A search of crystals that contain aluminium by formation energy

Among 10 crystals that contain aluminium, one with a formation energy of -0.21 eV/atom is wanted. Results within 0.03 eV/atom count as a match. The formation energy comes from PET-OMat-S calculations in UPET, done for one candidate after another. The next table shows one value per candidate. It is the mean nearest-neighbour distance, taken from earlier calculations.

| candidate | structure | mean nearest-neighbour distance (Å) |
|---|---|---|
| Al2BiAs | R3m | 2.5660 |
| AlIn2As3 | Imm2 | 2.5467 |
| Al3InSb4 | Pm-3m | 2.9324 |
| Al2GaIn5S8 | C2 | 2.4911 |
| AlMo | Cmme | 2.6815 |
| La2AlGaNi8 | P-6m2 | 2.5261 |
| Al3Ga2In3PN7 | Cm | 1.9924 |
| AlGaInAs3 | Imm2 | 2.5249 |
| AlMo2 | fluorite | 2.5809 |
| Zn3Al3As2PS3 | Cm | 2.3643 |

Earlier results for crystals that contain aluminium show a trend. Those with a larger mean nearest-neighbour distance mostly have a higher formation energy. We use this to guide the choice.

For the first run, I chose AlMo. Its calculated formation energy is -0.01 eV/atom. Since the value is too high, the search moves to a smaller mean nearest-neighbour distance. The next candidate is Al2BiAs, with 2.5660 Å. It gives -0.12 eV/atom. From the last two results, a straight line points to a mean nearest-neighbour distance near 2.4715 Å. Among those left, Al2GaIn5S8 has the closest value, 2.4911 Å. The calculation gives -0.63 eV/atom. A linear estimate from the last two results gives a mean nearest-neighbour distance of about 2.5528 Å. The closest remaining candidate is AlIn2As3, at 2.5467 Å. Its result is -0.31 eV/atom. After four runs, no matching crystal was found. The search rule and the earlier results set the expected mean nearest-neighbour distance between 2.5467 Å and 2.5660 Å. However, no untried candidate has a mean nearest-neighbour distance in this interval. The nearest result belongs to Al2BiAs, with a value of -0.12 eV/atom.